This search goes through 12 crystals of space group Immm that contain nitrogen looking for a shear modulus of 159.52 GPa within 3.00 GPa. The shear modulus of each candidate comes from a separate PBEsol calculation in VASP. From earlier calculations, the volume per atom of every candidate is already known:

| candidate | volume per atom (Å³) |
|---|---|
| Ga2InN3 | 10.529 |
| HfTi4N5 | 9.770 |
| Y2AlN3 | 12.528 |
| AlGa2N3 | 9.049 |
| Sc3In2N5 | 11.758 |
| YSc2N3 | 12.257 |
| ScTi2N3 | 9.839 |
| ZrNb2CN2 | 11.289 |
| Sc2InN3 | 11.668 |
| ScIn2N3 | 12.153 |
| Y2Sc3N5 | 12.449 |
| Sc3Al2N5 | 10.094 |

Previous results for crystals of space group Immm that contain nitrogen show shear modulus mostly decreasing as volume per atom increases, so the candidates are chosen with that in mind. Our first calculation is for HfTi4N5, with a result of 189.20 GPa. Above target. Going to a larger volume per atom, we calculate ZrNb2CN2 (11.289 Å³) and get 153.76 GPa. Since we fell short, the next choice is Ga2InN3, with a smaller volume per atom of 10.529 Å³. Its result is 120.37 GPa. This did not go as the rule of thumb suggested: Ga2InN3 took us further from the target, so there is more to it than the volume per atom. We need to go up, so we try ScTi2N3, whose volume per atom of 9.839 Å³ is smaller. The calculation gives 189.42 GPa. The last two results, joined by a straight line, point to a volume per atom near 10.138 Å³. Running Sc3Al2N5, whose volume per atom of 10.094 Å³ is the nearest among those left, gives 161.40 GPa. That matches 159.52 GPa within the tolerance, so this crystal is the one, found after five runs.